Which pressure gives TaNb3N4 (R-3m) a mean nearest-neighbour distance of 2.186 Å, within 0.001 Å? We answer this with revTPSS calculations in VASP 6.6.1. We treat the settings as a discrete list: 0, 2, 4 and 8 GPa. A run at any value outside this list is not possible.

Our first setting is 0 GPa. It gives 2.194 Å. So far the result is too high. We know that pressure usually brings the atoms closer together. This points us to 2 GPa, and the run there gives 2.190 Å. If we draw a straight line through the last two results, it hits the target near 4.0 GPa. At 4 GPa, the nearest setting, we obtain 2.186 Å. This result meets the target within the tolerance, and the search ends.